### Finding a given maximum gap near the Fermi level among point defects in crystals that contain phosphorus

A maximum gap near the Fermi level of 1.675 eV, within 0.060 eV, is sought among 10 point defects in crystals that contain phosphorus. The maximum gap near the Fermi level of each candidate is obtained separately from a rev-vdW-DF2 calculation in VASP 6.6.1.

Values of the change in volume per atom from earlier calculations are available for all candidates and are shown below.

```
candidate	crystal structure	defect	change in volume (%)
BPS4	I222	25% Ge, +2.4% biaxial strain in the (001) plane	0.2
GePbPBr	Pmn2_1	12.5% Al	-0.4
ZnPS3	C2/m	Se-doped, cell of 30 atoms	1.0
MnPS3	C2/m	Zn-doped, cell of 30 atoms	0.0
GaBP2	R3m	Sn-doped, cell of 28 atoms	1.6
SnPS3	R-3	Tl-doped, cell of 30 atoms	-0.2
CuPN2	I-42d	25% Ge	28.2
CdHgPCl	Pmm2	25% Te	-1.3
AlPS4	I222	25% I	14.3
BP	P-6m2	C-doped, cell of 36 atoms	-2.7
```

Earlier results for point defects in crystals that contain phosphorus show that those with a larger change in volume per atom mostly have a larger maximum gap near the Fermi level, and this guides the choice of candidates.

The search opens with C-doped BP, for which the result is 0.534 eV. The value is too low, which points to a larger change in volume per atom. The next choice, AlPS4 with 25% I at 14.3 %, yields 1.640 eV. The result lies within the allowed deviation from the target, and this crystal ends the search.